## Screening crystals that contain tantalum for a chosen formation energy

Among 10 crystals that contain tantalum, we look for one whose formation energy equals -2.930 eV/atom to within 0.100 eV/atom. The formation energy is calculated with LDA in SIESTA, one candidate after another.

From earlier calculations we already know the mean nearest-neighbour distance of each candidate, as listed in the following table.

```json
[
  {"candidate": "Ti3TaSi3Ge", "structure": "Pm", "mean nearest-neighbour distance (Å)": 2.4767},
  {"candidate": "TaTe2", "structure": "CdI2 type", "mean nearest-neighbour distance (Å)": 2.7733},
  {"candidate": "ZrHfTa2Si2", "structure": "Fmm2", "mean nearest-neighbour distance (Å)": 2.6300},
  {"candidate": "TaAsCl", "structure": "P-6m2", "mean nearest-neighbour distance (Å)": 2.5941},
  {"candidate": "Hf3Ta3Ge2C4", "structure": "P3m1", "mean nearest-neighbour distance (Å)": 2.1375},
  {"candidate": "LiTaO3", "structure": "R-3", "mean nearest-neighbour distance (Å)": 1.9385},
  {"candidate": "TaNbSi2", "structure": "P4/mmm", "mean nearest-neighbour distance (Å)": 2.5333},
  {"candidate": "Ta2VCN2", "structure": "Amm2", "mean nearest-neighbour distance (Å)": 1.9859},
  {"candidate": "TaNbC2", "structure": "R-3m", "mean nearest-neighbour distance (Å)": 2.2050},
  {"candidate": "Ta3Pd2", "structure": "I4/mmm", "mean nearest-neighbour distance (Å)": 2.7091}
]
```

For crystals that contain tantalum, earlier results suggest that the mean nearest-neighbour distance and the formation energy tend to rise together: a larger mean nearest-neighbour distance mostly comes with a higher formation energy. This helps us choose among the candidates.

1. Our first choice is TaAsCl, for which we obtain -0.676 eV/atom.
2. This is too high, so a crystal with a smaller mean nearest-neighbour distance is chosen next: Ta2VCN2, with a mean nearest-neighbour distance of 1.9859 Å. It gives -1.277 eV/atom.
3. Since the result is too high, LiTaO3 comes next. Its mean nearest-neighbour distance of 1.9385 Å is smaller. The calculation gives -3.091 eV/atom.

So the search comes to an end without finding the crystal. If the guiding rule holds, its mean nearest-neighbour distance ought to lie between 1.9385 Å and 1.9859 Å, and the results gathered so far agree with that, but no candidate we have not yet tried has a mean nearest-neighbour distance in this range. The closest value we obtained was -3.091 eV/atom, for LiTaO3.